A screen of crystals that contain tellurium for a chosen maximum atomic spin moment

The question was which of 11 crystals that contain tellurium had a maximum atomic spin moment of 3.3 μB, within 0.1 μB. We calculated the maximum atomic spin moment one candidate at a time, with r2SCAN in GPAW. The geometries came from an earlier relaxation with PBEsol.

Earlier work had computed the density of states near the Fermi level for all candidates. The values follow.

| candidate | structure | DOS within 0.2 eV of the Fermi level (states/eV per atom) |
|---|---|---|
| V2SbTe | P-6m2 | 0.565 |
| Sr2TiVTe6 | P-3m1 | 0.830 |
| Cr2SbTe | P-6m2 | 0.340 |
| MnZnTe2 | R-3m | 0.434 |
| Fe2SbTe | P-6m2 | 0.889 |
| LiVTe2 | R-3m | 0.821 |
| RbMnTe2 | I-4m2 | 0.373 |
| CeTe | rock salt | 3.716 |
| Mn2GaAgTe4 | I-42m | 0.028 |
| Mn3CrTe4 | P-3m1 | 0.350 |
| ZnCrTe2 | R-3m | 0.392 |

Earlier results for crystals that contain tellurium showed a pattern. Those with a higher density of states near the Fermi level mostly had a smaller maximum atomic spin moment. This guided the choice.

1. The first candidate was V2SbTe. Its maximum atomic spin moment came out as 1.9 μB.
2. This was too low. We picked Mn2GaAgTe4, with a lower density of states near the Fermi level of 0.028 states/eV per atom. The result was 4.3 μB.
3. Fitting a straight line to the last two results gave a density of states near the Fermi level of about 0.252 states/eV per atom. The next run was on Cr2SbTe, with 0.340 states/eV per atom. The value was 3.2 μB.

This was the one. It met the target of 3.3 μB, and the search ended after three runs.